The pressure at which HfTiTa2Si4 (Pmmm) reaches a desired lattice parameter c

To find where the lattice parameter c of HfTiTa2Si4 (Pmmm) comes to 7.52 Å, within 0.02 Å, we vary the pressure and calculate each setting with PET-OMat-S in UPET. We can compute the crystal only at 0, 5, 10, 15 and 20 GPa.

The first run, at 0 GPa, gives 7.61 Å. The current value is too high. It is known that pressure usually shortens the lattice parameters, so the search shifts to 10 GPa and finds 7.49 Å. Since the runs at 0 GPa and 10 GPa bracket the target, the next one goes to 5 GPa, which yields 7.57 Å. The target of 7.52 Å falls in the gap between neighbouring settings 5 GPa and 10 GPa, and both results miss it by more than the tolerance. The search therefore settles on the nearer one, 10 GPa, with 7.49 Å, and notes that a straight line between the two results meets the target at about 8.1 GPa.